The target was a lattice parameter a of 3.5527 Å, within 0.0020 Å, for ZrS3 (single layer), to be reached by choosing the share of Zr replaced by Hf. The calculations were done with PET-OMAD-S+D3(BJ) in UPET. No runs were possible at settings other than 0, 25, 50, 75 and 100 %.

The first run, at 50 %, gave 3.5467 Å. The value fell short of the target, and one run alone gave no direction. A run at 100 % followed and gave 3.5311 Å. A straight line through the last two runs reached the target at about 31 %. The nearest available setting was 25 %, which gave 3.5538 Å. The result matched the target of 3.5527 Å within the tolerance, and no further runs were made.

The table below gives the full list of runs described above, ordered as they were made.

```
share replaced (%)   a (Å)
50                  3.5467
100                 3.5311
25                  3.5538
```